This section follows a search for the biaxial strain in the (010) plane that gives TiSiO4 (Cmmm) a density of 4.113 g/cm³, within 0.010 g/cm³, the density being calculated with PBE in VASP. The calculations, however, can be carried out only at the settings -1.6, -0.8, 0, +0.8 and +1.6 %, and the answer must therefore be sought among these values.

Starting at 0 %, one obtains 4.138 g/cm³.

It is known that stretching a crystal usually lowers its density. With the current value too high, this fixes the side on which the search must continue, and the run with +0.8 % returned 4.078 g/cm³.

With 0 % and +0.8 % adjacent among the available settings and their results lying on opposite sides of 4.113 g/cm³, no setting remains that could satisfy the tolerance. The nearest result, 4.138 g/cm³, comes from 0 %. A linear estimate between the two suggests that the target would be met at about +0.33 %.